The question is which of 12 sheets that contain iodine has an ionisation energy equal to 6.48 eV to within 0.03 eV. Candidates are calculated one after another with HSE06@PBE, using GPAW. The geometries are those obtained from an earlier relaxation with PBE+D3(BJ).

Values of band gap for all candidates are available from earlier calculations and are given in the table.

\begin{tabular}{lrr}
\hline
candidate & form & band gap (eV) \\
\hline
InAgI4 & 3 layers & 1.38 \\
BiSbS2I2 & single layer & 2.44 \\
LaIO & 2 layers & 5.18 \\
BiSbI6 & 3 layers & 2.78 \\
BiSbSe2I2 & 2 layers & 2.03 \\
SI2O6 & 2 layers & 3.16 \\
CdGeI4 & 3 layers & 2.59 \\
CaPb3I8 & single layer & 3.46 \\
SbAsI6 & 2 layers & 2.61 \\
Li4I2O & 2 layers & 5.53 \\
MgZnI4 & single layer & 2.94 \\
PbI2 & single layer & 3.26 \\
\hline
\end{tabular}

Earlier results for sheets that contain iodine show that those with a larger band gap mostly have a higher ionisation energy. This guides the choice of candidates.

The first candidate is BiSbS2I2. Its ionisation energy is 6.68 eV. The value is too high. BiSbSe2I2, with its smaller band gap of 2.03 eV, is calculated next and yields 6.47 eV. The search is complete: the crystal sought has been identified after two runs.